## How to pick, from crystals of three elements, a crystal with a chosen maximum zone-centre phonon frequency without LO shift

Which of 13 crystals of three elements has a maximum zone-centre phonon frequency without LO shift of 602.46 cm⁻¹, within 30.00 cm⁻¹? We calculate the maximum zone-centre phonon frequency without LO shift with r2SCAN in the unnamed code, one candidate at a time.

The table below lists the mean nearest-neighbour distance of each candidate, taken from earlier calculations.

\begin{tabular}{lrr}
\hline
candidate & structure & mean nearest-neighbour distance (Å) \\
\hline
Ag2GeO3 & Pmmn & 1.9110 \\
Cu3SbSe4 & I-42m & 2.4259 \\
ZnSiN2 & R3m & 1.7735 \\
As2SeO2 & I4/mmm & 2.2905 \\
HfWC & P3m1 & 2.1848 \\
Ni2AuSn & Heusler & 2.6558 \\
VWN2 & Imm2 & 2.1122 \\
Ca2SnO4 & Imma & 2.1283 \\
CuAgBr2 & P3m1 & 2.4966 \\
MgCdS2 & I-42d & 2.4730 \\
Sr2TiO4 & I4/mmm & 2.1087 \\
AuBS2 & I-42d & 2.0918 \\
HfNbN & P4/nmm & 2.1964 \\
\hline
\end{tabular}

Earlier results for crystals of three elements show that those with a larger mean nearest-neighbour distance mostly have a lower maximum zone-centre phonon frequency without LO shift. We can use this to guide our choice. To begin, we take Sr2TiO4, which gives 564.41 cm⁻¹. To bring the value up toward the target, we try AuBS2, with a smaller mean nearest-neighbour distance of 2.0918 Å. The result is 619.58 cm⁻¹. This lies within the tolerance, so the search ends with this crystal.